The aim is to identify which of 12 crystals of space group P-3m1 has a minimum direct gap of 2.303 eV, within 0.100 eV. The minimum direct gap is calculated for one candidate at a time with SCAN in VASP 6.6.1. Prior to these calculations, the structures had been relaxed using r2SCAN. For guidance, the mean atomic mass of every candidate, known in advance, is tabulated below.

| candidate | mean atomic mass (u) |
|---|---|
| Sc2InN3 | 41.1 |
| Mg2PbS3 | 58.7 |
| Ba2CaTi3O9 | 40.2 |
| Ba2CaSn3O9 | 54.3 |
| W2MoO9 | 50.6 |
| Cd3SeS2 | 80.1 |
| SnSiO4 | 35.1 |
| TiSiO4 | 23.3 |
| Na2PtC2 | 53.0 |
| Mg2ZnO3 | 27.0 |
| Ba4Nb2O9 | 58.6 |
| Ca4Nb2O9 | 32.7 |

In earlier results for crystals of space group P-3m1, the mean atomic mass and the minimum direct gap mostly move in opposite directions: a higher mean atomic mass goes with a smaller minimum direct gap. This trend is used in selecting the next candidate. The search begins with Ba2CaSn3O9, giving 1.975 eV. As the last result is too low, Na2PtC2, with a lower mean atomic mass (53.0 u), was calculated next and gave 0.498 eV. Contrary to expectation, Na2PtC2 gave a result further from the target, so the mean atomic mass cannot serve as the sole guide. Further candidates are considered. To bring the value up, the next pick had a lower mean atomic mass. It was Mg2ZnO3, whose mean atomic mass was 27.0 u, and the result was 3.911 eV. A linear estimate from the last two points places the target near a mean atomic mass of 39.2 u. The closest remaining candidate is Ba2CaTi3O9, at 40.2 u, which yielded 2.369 eV. The value falls within the tolerance, so the search was stopped at this crystal.